**Crystals that contain ruthenium: looking for a chosen density**

I look for a density of 9.5 g/cm³, within 0.3 g/cm³, among 14 crystals that contain ruthenium. The calculations are done with r2SCAN+SOC in the unnamed plane-wave code, one crystal at a time.

The table below lists the mean atomic mass of each candidate, which is already known.

| candidate | mean atomic mass (u) |
|---|---|
| TaRu3 (Cu3Au type) | 121.04 |
| Al2Ru (Pnma) | 51.68 |
| RuW (Cmmm) | 142.45 |
| TiRu2Si (Heusler) | 69.52 |
| RuSn2 (I4/mcm) | 112.83 |
| CaRu4Sn6 (I-42m) | 105.15 |
| VRuSb (half-Heusler) | 91.26 |
| InRu2W (Heusler) | 125.20 |
| Ga2Ru (P4/mmm) | 80.17 |
| TaRu (CsCl type) | 141.01 |
| RuSi (CsCl type) | 64.58 |
| Al2Ru (Cmcm) | 51.68 |
| ScGa2Ru (Heusler) | 71.37 |
| TiIrRuW (P4mm) | 131.25 |

I rely on a pattern seen earlier for crystals that contain ruthenium: those with a higher mean atomic mass mostly show a higher density.

The first candidate is TaRu3. It gives 13.8 g/cm³. Too high, then. I move to ScGa2Ru, whose mean atomic mass is lower at 71.37 u, and get 7.8 g/cm³. From a linear estimate based on the last two results, the target should lie near a mean atomic mass of 85.44 u. The closest remaining candidate is Ga2Ru (80.17 u). It gives 8.0 g/cm³. Since the value lies below the target, I choose a crystal with a higher mean atomic mass. This is VRuSb (91.26 u), which gives 8.4 g/cm³. That is too low, so I turn to a crystal with a higher mean atomic mass: CaRu4Sn6, at 105.15 u. It gives 8.2 g/cm³. Contrary to what the rule of thumb suggests, CaRu4Sn6 is further from the target than before. The mean atomic mass alone does not settle the matter, so I go on. Since the value lies below the target, I choose a crystal with a higher mean atomic mass. This is RuSn2 (112.83 u), which gives 9.6 g/cm³. This is close enough to the target of 9.5 g/cm³, so I stop here with this crystal after six runs.